Search for a target ionisation energy among films that contain arsenic

Which of 13 films that contain arsenic has an ionisation energy of 5.46 eV, within 0.03 eV? To answer this, the ionisation energy is calculated for one candidate at a time with r2SCAN in VASP 6.6.1. Earlier calculations give the band gap of each candidate, as listed below.

\begin{tabular}{lrrr}
\hline
candidate & crystal structure & film & band gap (eV) \\
\hline
Ga2In3Sb2As3(11-20) & R3m & 4.3 Å & 1.596 \\
GaIn2AsP2(010) & Cc & 6.2 Å & 0.789 \\
Al2GaAs3(11-20) & P3m1 & 4.0 Å & 2.168 \\
ZnAsS(010) & Pnma & 3.7 Å & 1.234 \\
Al3BiSbAs(11-20) & P3m1 & 6.4 Å & 0.316 \\
BAs(110) & zinc blende & 15.2 Å & 0.533 \\
In5Sb3As2(11-20) & R3m & 4.5 Å & 1.476 \\
GaAlAs2(11-20) & R3m & 8.1 Å & 1.407 \\
RbAsF6(11-20) & R-3 & 7.6 Å & 6.620 \\
In3AsPN(010) & Cm & 4.0 Å & 1.884 \\
In3As2P(100) & Imm2 & 8.5 Å & 1.307 \\
MgSnAs2(110) & I-42d & 8.6 Å & 1.115 \\
Al5As3P2(100) & I-4m2 & 7.9 Å & 1.551 \\
\hline
\end{tabular}

Among films that contain arsenic, a larger band gap has mostly gone with a higher ionisation energy in earlier results. The choice of candidate follows this.

The first candidate is BAs(110), with a calculated ionisation energy of 5.28 eV.

A larger band gap is needed after this low result, and GaIn2AsP2(010), at 0.789 eV, is calculated next, giving 5.47 eV.

The result matches the target of 5.46 eV within the tolerance, so this is the crystal that was looked for.